We search 11 crystals that contain antimony for a minimum direct gap of 2.635 eV, with a tolerance of 0.200 eV, calculating one candidate at a time with G0W0@PBE in VASP 6.6.1. The crystal structures had been relaxed with PBEsol before these calculations were carried out. The mean atomic mass needs no calculation, as it is known for all candidates. It is shown in the table below.

| candidate | mean atomic mass (u) |
|---|---|
| Ca2SbI (P3m1) | 82 |
| CaSb2O6 (P-31m) | 42 |
| InAlSb2 (R3m) | 96 |
| LiMgSb (half-Heusler) | 51 |
| Al2Ga2SbAsP2 (Cm) | 57 |
| Al2InSbAs2 (I-4m2) | 73 |
| B3SbO6 (C2) | 25 |
| TaSbO4 (Cmmm) | 61 |
| Tl3SbTe3 (R3m) | 160 |
| Al4Sb3P (P-4m2) | 63 |
| Al2SbP (P-4m2) | 52 |

Previous work on crystals that contain antimony shows that a higher mean atomic mass mostly comes with a smaller minimum direct gap, which gives us a sensible order in which to try the candidates.

We start with Al2Ga2SbAsP2. Its minimum direct gap is calculated to be 1.341 eV. The value lies below the target, and the next choice is therefore B3SbO6, with a lower mean atomic mass of 25 u. Its result is 6.357 eV. A linear estimate from the last two results suggests a mean atomic mass of about 49 u. Among those left, LiMgSb is nearest, with 51 u. Its result is 2.634 eV. The target of 2.635 eV is met within the tolerance, so this is the crystal we wanted.